Identifying a crystal with a target ionisation energy among films that contain arsenic

Which of 12 films that contain arsenic has an ionisation energy of 5.266 eV, within 0.030 eV? We calculated the ionisation energy with MS2 in GPAW, one candidate at a time. These calculations were performed on structures relaxed earlier with PBEsol. Earlier calculations provide the band gap for all candidates, as summarised below.

```
candidate	crystal structure	film	band gap (eV)
AlGaInAs3(11-20)	P3m1	8.2 Å	1.257
AlGaAsP(010)	Pmc2_1	6.8 Å	1.444
Cd2AsI(11-20)	R3m	4.5 Å	2.366
GaAlAs2(010)	Pmc2_1	20.8 Å	1.469
Ga2SbAs(110)	–	8 Å, Sb at the surface	0.549
In2SbAs(110)	–	9 Å, Sb at the surface	0.697
In3SbAs2(11-20)	P3m1	6.6 Å	0.333
InAs(110)	–	9 Å, As at the surface	1.065
Ga3SbAsP(11-20)	P3m1	8.1 Å	0.973
GaAs(110)	zinc blende	10.0 Å	0.857
Ga3AsP2(100)	I-4m2	5.8 Å	0.363
Ga2AsP(110)	–	8 Å, P at the surface	1.294
```

Among films that contain arsenic, a larger band gap has mostly been found together with a higher ionisation energy in earlier results, and the selection of candidates was guided accordingly.

For In2SbAs(110), the first candidate, the calculation yields 4.574 eV. The value lies below the target. The next candidate, GaAlAs2(010), has a larger band gap of 1.469 eV and gives 5.272 eV. As this value matches the target within the tolerance, the search ends with this crystal, after two runs in total.